At which strain along [1-100] under uniaxial stress does the minimum direct gap of W4Se7S (P3m1) reach 1.247 eV, within 0.010 eV? We answer this with GFN1-xTB calculations in tblite 0.8.0. We can run the calculation at 0, +1.2, +2.4 and +3.6 %, but not at any other setting.

A first run at 0 % yields 1.383 eV. Run one was made at the edge of the available settings. Its value was too high, which leaves settings on one side only. Setting +1.2 % comes next and gives 1.309 eV. Drawing a straight line through the last two points gives about +2.2 %. The nearest setting we can use, +2.4 %, yields 1.243 eV. The result is close enough to 1.247 eV, and no further runs are needed.

All runs so far are collected below in the order they were carried out.

| strain (%) | minimum direct gap (eV) |
|---|---|
| 0 | 1.383 |
| 1.2 | 1.309 |
| 2.4 | 1.243 |